Among 13 crystals of space group Cm, a crystal with a volume per atom of 22.45 Å³, within 0.60 Å³, is sought. Each volume per atom comes from a PBEsol calculation in VASP, done one candidate after another. For every candidate, the mean atomic mass is known in advance:

| candidate | mean atomic mass (u) |
|---|---|
| AlInBN3 | 32.4 |
| Ga2In2BiP3 | 83.9 |
| Ta2W3N5 | 98.3 |
| TiMoH | 48.3 |
| CdCu2PbTeS3 | 83.8 |
| Si2Sn5C3 | 68.6 |
| ZrTiSnPb3O9 | 68.2 |
| Sc5AlInN7 | 33.2 |
| GeSnSb4S8 | 66.8 |
| TiNbCN | 41.7 |
| Y2Sc3InN6 | 42.6 |
| Ga3BiSbP | 95.1 |
| Ga6PN5 | 43.3 |

Earlier results for crystals of space group Cm show that those with a higher mean atomic mass mostly have a larger volume per atom, and this guides the choice. The search begins with Ga6PN5, which gives 12.61 Å³. Ga3BiSbP follows, as its mean atomic mass of 95.1 u is higher and the last result was too low. The result is 26.31 Å³. A straight line through the last two results puts the target at a mean atomic mass of about 80.5 u. Of those left, CdCu2PbTeS3 comes nearest (83.8 u), and it gives 23.53 Å³. Too high. Next comes Si2Sn5C3, whose mean atomic mass is lower at 68.6 u, and it gives 19.33 Å³. After four runs, no crystal matching the target of 22.45 Å³ was found. The results and the search rule place the required mean atomic mass between 68.6 u and 83.8 u. No remaining candidate lies in this interval. Closest so far: CdCu2PbTeS3, with 23.53 Å³.